In this example, runs with WC in FLEUR are made at different settings of biaxial strain in its plane until the band gap of W2TeSe3 (single layer) lies within 0.02 eV of 1.32 eV. Before these calculations, the structures had been relaxed with a different method, PBE. Only the settings 0, +0.8, +1.6 and +3.2 % can be computed.

At 0 %, the starting point, the result is 1.41 eV. An extreme setting was used first, and the value it produced is above the target. Because no setting lies further out, the search proceeds inward to +1.6 %, which gives 1.25 eV. The last two results, joined by a straight line, meet the target at about +0.90 %. At +0.8 %, the available setting closest to this, the result is 1.33 eV. The target is reached within the tolerance after three runs, and the search ends here.